Which of 9 crystals of space group Pm that contain carbon has a lattice parameter a of 6.0054 Å, within 0.0500 Å? To answer this, I calculated the lattice parameter a of one candidate after another with r2SCAN in GPAW. The table below gives the known mean atomic mass for every candidate.

| candidate | mean atomic mass (u) |
|---|---|
| Si6GeSn2PbC6 | 47 |
| Si8Ge5C3 | 39 |
| Ta2WMoCN | 111 |
| Si8GeSnC6 | 31 |
| Sr2CaMgC4O12 | 24 |
| Si2Ge3Sn2C | 65 |
| Si2Ge5C5 | 40 |
| NbWCN | 76 |
| Si8Ge3C5 | 31 |

I picked the next candidate using a trend seen in earlier results for crystals of space group Pm that contain carbon, where those with a higher mean atomic mass mostly have a smaller lattice parameter a. For the first candidate, Si2Ge3Sn2C, the calculation gives 5.5682 Å. The value is below the target. Moving to a lower mean atomic mass, I calculated Si6GeSn2PbC6, whose mean atomic mass is 47 u, and found 5.9677 Å. That is within the tolerance of the target, and I stopped the search at this crystal.